Searching crystals of space group I4/m for a target effective hole mass

Among 9 crystals of space group I4/m, we seek one whose effective hole mass is 0.8 mₑ, within 0.1 mₑ. Calculations with PBE in GPAW 26.7.0 check the candidates one at a time.

Earlier calculations supply one number per candidate: its minimum direct gap. The table gives these numbers.

| candidate | minimum direct gap (eV) |
|---|---|
| ZrHfPb2O6 | 2.3 |
| Sr2ZrHfO6 | 3.9 |
| HfPbO3 | 2.4 |
| Sr2BiAsO6 | 2.3 |
| ZrSnPb2O6 | 2.4 |
| HfSnPb2O6 | 2.4 |
| Ca2VBiO6 | 0.6 |
| PbTiO3 | 2.3 |
| Sc4InN5 | 1.5 |

Earlier results for crystals of space group I4/m show a pattern. Those with a larger minimum direct gap mostly have a larger effective hole mass. This guides the choice of the next candidate.

1. The search begins with HfSnPb2O6. The calculation gives 1.0 mₑ.
2. Too high. ZrHfPb2O6 has a smaller minimum direct gap, namely 2.3 eV, so it comes next. It gives 0.8 mₑ.

This is the crystal the search was looking for.